**Screening crystals that contain gallium by elastic constant C33**

Calculations with PBEsol in VASP 6.6.1 are run on one candidate at a time to find which of 9 crystals that contain gallium has an elastic constant C33 of 139.0 GPa, within 10.0 GPa. The following table lists the candidates together with their formation energy, which earlier calculations had already provided.

| candidate | structure | formation energy (eV/atom) |
|---|---|---|
| AlGa4InP6 | R3 | -0.38 |
| Sc3GaN4 | P4/mmm | -1.57 |
| Ga5AsP4 | I-4 | -0.39 |
| GaIn2As2P | P3m1 | -0.23 |
| Al2GaBN4 | P3m1 | -1.00 |
| AlGa3S6 | R3 | -0.70 |
| AlGa2SbP2 | P3m1 | -0.28 |
| GaInCdTe4 | I-4 | -0.32 |
| Al2GaN3 | P3m1 | -1.20 |

Earlier results for crystals that contain gallium show that those with a higher formation energy mostly have a lower elastic constant C33, and this guided the choice of candidates.

For Sc3GaN4, the first crystal tried, the result is 383.7 GPa. Since the value lies above the target, the search moves to a higher formation energy and takes AlGa3S6 (-0.70 eV/atom), which yields 163.9 GPa. Being above the target, this calls for a higher formation energy. The next candidate is therefore Ga5AsP4, whose formation energy of -0.39 eV/atom leads to 129.6 GPa. With this the search ended, since this crystal meets the target of 139.0 GPa, after three runs in total.